## Tuning the volume per atom of HfO2 (P4_2/nmc) by biaxial strain in the (001) plane

Using GPAW 26.7.0 with PBE, runs at several values of the biaxial strain in the (001) plane are made until the volume per atom of HfO2 (P4_2/nmc) is within 0.1 Å³ of 12.2 Å³. Runs are available only at the following settings: 0, +1.5, +3 and +4.5 %.

Starting at 0 %, the calculation gives 11.3 Å³.

Going to +1.5 % is the natural next step, because the value is too low and stretching a crystal usually gives it more volume. The run at +1.5 % gives 11.6 Å³.

Drawing a straight line through the last two results puts the target near +4.5 %. The closest setting on offer is +4.5 %, and it gives 12.2 Å³.

This is close enough to 12.2 Å³, so no further runs are needed.